The Young's modulus is to be calculated, candidate by candidate, for 12 crystals that contain nickel until one matches 143 GPa within 7 GPa. All runs use MACE-MPA-0 in MACE.

Earlier calculations give the volume per atom of each candidate:

| candidate | structure | volume per atom (Å³) |
|---|---|---|
| MnCoNi5Os | Pmm2 | 11.71 |
| Fe2CoNi4Pd | P4/mmm | 11.85 |
| Ni4Te3Se | P-6m2 | 17.98 |
| ErNiCuSi2 | I-4m2 | 15.32 |
| Fe4NiPd2Pt | C2/m | 13.44 |
| Li2InNi | F-43m | 15.08 |
| Ni2PtRuSi2Ge2 | P1 | 14.24 |
| Co6NiRh | Pmm2 | 11.44 |
| CsYNi4As4 | C2/m | 21.07 |
| ScNi4Pt | Cmmm | 13.85 |
| CoNi2Cu | P2/m | 11.19 |
| Co2NiIrSi8 | C2/m | 13.70 |

Earlier results for crystals that contain nickel show that a larger volume per atom mostly goes with a lower Young's modulus, which guides the choice of candidates.

The first candidate is Co6NiRh, with a Young's modulus of 245 GPa. Too high: the next candidate needs a larger volume per atom. Li2InNi, at 15.08 Å³, yields 71 GPa. The last two results, joined by a straight line, point to a volume per atom of roughly 13.57 Å³. Co2NiIrSi8, with 13.70 Å³, is nearest among those left and returns 143 GPa. The search concludes with this crystal, which matches the target.